Which biaxial strain in the (110) plane gives MnGa4 (Im-3m) a maximum atomic spin moment of 1.66 μB, within 0.01 μB? Calculations with HSE06, carried out in the unnamed code, settle this. The crystal structures were relaxed beforehand with PBEsol. The accessible settings are limited to -1, 0, +1 and +2 %.

Starting at 0 %, the calculation returns 1.59 μB. The result lies below the target. A single run gives no direction, so the next run is at −1 %. This yields 1.54 μB. A linear estimate from the last two results points to about +1.4 %. The closest setting that can be used is +1 %. It yields 1.66 μB. This result is within the tolerance. No further run is needed.